The search covers 10 crystals that contain titanium. The goal is a band gap of 2.0 eV within 0.1 eV, calculated for each candidate in turn with PBEsol in the unnamed code.

For each candidate we already know the shortest interatomic distance from previous calculations, as the table shows.

```
candidate,structure,shortest distance (Å)
TiSi,Pnma,2.391
SrTiO3,I4/mcm,1.949
TiN,rock salt,2.102
Sr3Ti2O7,I4/mmm,1.943
ZrTiO4,P2_12_12,1.884
HfTiO4,P2_12_12,1.889
TiCo,CsCl type,2.547
TiGeO3,R-3,1.898
TiAs,CsCl type,2.729
TiSi2,Cmcm,2.394
```

For crystals that contain titanium, previous calculations show that shortest interatomic distance and band gap mostly move in opposite directions. A larger shortest interatomic distance thus points to a smaller band gap, and we choose accordingly.

TiCo comes first, with a band gap of 0.0 eV. The result lies below the target. You move to a smaller shortest interatomic distance and pick SrTiO3 (1.949 Å), which yields 2.0 eV. The value is close enough to 2.0 eV, so this crystal is the answer.